Finding the share of O replaced by Cl that gives CaMo2PbO8 (I-4) a target distance to the site's neighbours

Calculations with CHGNet 0.3.0 in the chgnet package are used to find at which share of O replaced by Cl the distance to the site's neighbours of CaMo2PbO8 (I-4) comes to 2.46 Å, within 0.01 Å. Only the settings 0, 3.12, 6.25 and 12.5 % can be used.

The search begins at 0 %, which gives 1.81 Å. The search started at an end of the range. That result is too low. The remaining settings all lie on one side. We run 6.25 % next and obtain 2.48 Å. The target is bracketed by 0 % and 6.25 %. A run at 3.12 %, in between, gives 2.46 Å. That is close enough to 2.46 Å. No further runs are needed.